Target: a band gap of 1.26 eV ± 0.20 eV, sought among 11 crystals of three elements. Each candidate is a separate r2SCAN+D4 calculation in VASP 6.6.1. The calculations use structures previously relaxed with a different method, r2SCAN. The candidates and their previously known mean atomic mass are listed here.

```
candidate  structure  mean atomic mass (u)
SrHg2Si2      I4/mmm                 109.0
Mg2Cd3O5        Imm2                  46.6
SrMgO2          Pnma                  36.0
NaHO          P2_1/m                  13.3
Rb6Br5Cl        C2/m                  79.0
Al2SbAs          R3m                  62.7
SrHgO2          Pnma                  80.1
NaMgSb        P4/nmm                  56.4
ZnCd3Se4        P2_1                  89.8
In7Sb3As4        R3m                 104.9
In3SbP2        I-4m2                  88.0
```

The choice was guided by earlier results for crystals of three elements: where the mean atomic mass is higher, the band gap is mostly smaller.

1. A first calculation for NaHO returns 3.69 eV.
2. With the result too high, the next choice is Mg2Cd3O5, which has a higher mean atomic mass (46.6 u). The calculation gives 1.09 eV.

Mg2Cd3O5 gives 1.09 eV and so meets the target. In all, two runs were needed.